Which of 10 crystals that contain antimony has a band gap of 0.940 eV, within 0.050 eV? We calculate the band gap one candidate at a time with LAK in VASP. Before the calculations, the structures were relaxed using r2SCAN. Each candidate's mean atomic mass is already available, as shown below.

```
candidate    structure  mean atomic mass (u)
AlGaIn2Sb4         R3m                101.67
GaIn6Sb7            R3                115.07
InSb         rock salt                118.29
Sn2Sb2Te3S2         Cm                103.10
ZnSbAsO         P4/nmm                 69.52
BaSrSb2O6           Cm                 56.45
ScSbO3             R3m                 42.94
GaSb             I-4m2                 95.74
AuSb4             Ccce                136.80
In2Ni3Sb2         C2/m                 92.75
```

Earlier results for crystals that contain antimony show that those with a higher mean atomic mass mostly have a smaller band gap, which guides our choice among them. Starting with ZnSbAsO, we obtain a band gap of 0.000 eV. The result is below the target. Next is ScSbO3, with a lower mean atomic mass of 42.94 u, giving 3.995 eV. Fitting a straight line to the last two results gives a mean atomic mass near 63.27 u. Running BaSrSb2O6, at 56.45 u, yields 1.369 eV. After three runs, the search ends without a match. The results so far, together with the rule guiding the search, place the wanted mean atomic mass between 56.45 u and 69.52 u, but none of the untried candidates falls in that range. The closest result was that of BaSrSb2O6, at 1.369 eV.